## Searching crystals that contain zinc for a target band gap

To find a crystal with a band gap of 2.07 eV (tolerance 0.10 eV) among 10 crystals that contain zinc, we calculated candidates individually with r2SCAN in VASP.

As a starting point, the following table gives the formation energy of each candidate from earlier calculations.

```
candidate,structure,formation energy (eV/atom)
K6ZnTe4,P6_3mc,-1.1533
Sr2ZnPt,R3m,-0.6533
ZnCd5SeS5,P2,-0.8086
ZnCuAgSnSe4,I-4,-0.4434
Zn2AlInO5,P6_3/mmc,-2.1790
Mg2Zn3Se4S,R3m,-1.1193
Mg2ZnO3,I4/mmm,-2.5482
Mg2ZnO3,P6_3mc,-2.5055
Zn4Bi2O,I4/mmm,-0.1210
Mg2ZnCdS4,C2/m,-1.1576
```

Guided by earlier results for crystals that contain zinc, candidates were chosen on the basis that a higher formation energy mostly goes with a smaller band gap among them.

Starting with ZnCuAgSnSe4, we obtain a band gap of 0.00 eV. Next, Zn2AlInO5 was chosen for its lower formation energy of -2.1790 eV/atom, since the previous value was too low. It yields 2.14 eV. The search among crystals stopped here, with the sought crystal identified after two runs.